Using PET-OMat-S+D3(BJ) in UPET, we go through 11 crystals that contain sodium one by one, looking for a transverse speed of sound of 1.254 km/s within 0.100 km/s. The mean atomic mass of each candidate is known beforehand and is shown below.

| candidate | structure | mean atomic mass (u) |
|---|---|---|
| NaBeBi | P6_3/mmc | 80.3 |
| NaLiAlCoO4 | Cm | 22.5 |
| K2Na2H4SeS3 | Cm | 25.3 |
| Cs2NaAlCl6 | Fm-3m | 52.8 |
| NaLaMgMoO6 | F-43m | 37.8 |
| Na3SbS3 | R3c | 41.0 |
| Na2PdC2 | P-3m1 | 35.3 |
| Na2CdSe2 | Ibam | 63.3 |
| NaIn2AgSe4 | Pc | 84.5 |
| Cs2NaYCl6 | Fm-3m | 59.0 |
| Na2GaCoO4 | C2/m | 29.8 |

In earlier results for crystals that contain sodium, the ones whose mean atomic mass is higher mostly have a transverse speed of sound that is lower, so the mean atomic mass is a useful guide here.

We start with NaLiAlCoO4, which gives a transverse speed of sound of 4.767 km/s. The result is too high, so the next mean atomic mass should be higher. NaIn2AgSe4 has 84.5 u. It gives 1.297 km/s. So this is the one, and no further candidates need checking.